Pressure required for a given volume per atom of LiNbO3 (R-3c)

Calculations with PBEsol in VASP determine which pressure brings the volume per atom of LiNbO3 (R-3c) to 10.12 Å³, within 0.04 Å³. Runs are possible only at the following settings: 0, 4, 8 and 16 GPa.

The first run, at 0 GPa, gives 10.58 Å³.

The current value is too high. Since pressure lowers the volume per atom, the next run moves to 4 GPa, which gives 10.32 Å³.

By a linear estimate through the last two points, the target lies at about 7.1 GPa. The next run uses 8 GPa and yields 10.10 Å³.

That lies within the tolerance, so no further run is needed. Total: three runs.